# A crystal with the wanted formation energy among crystals of space group P3m1 that contain sulfur

The target was a formation energy of -1.31 eV/atom, within 0.03 eV/atom. The candidates were 11 crystals of space group P3m1 that contain sulfur. I calculated one at a time, with SevenNet-0 in SevenNet.

For guidance I used the mean atomic mass, which is known for all of them:

```
candidate  mean atomic mass (u)
KLiSO                     23.52
Cd3Se2S                   87.87
Zn3TeS2                   64.64
Ge3TeSeS                  76.09
Cd2SeS                    83.96
CdZnS2                    60.48
SnPb2SeS2                112.70
MgCdSeS                   61.94
Mn3TeS2                   59.42
Zn2BeSe2S                 54.96
ScCuS2                    43.16
```

Earlier results for crystals of space group P3m1 that contain sulfur show that those with a higher mean atomic mass mostly have a higher formation energy. I used that to pick the next candidate.

The first candidate was CdZnS2. Its formation energy came out at -0.70 eV/atom. Too high. Next was ScCuS2, with a lower mean atomic mass of 43.16 u. The result was -1.31 eV/atom. That matches -1.31 eV/atom within the tolerance. This is the one. It took two runs.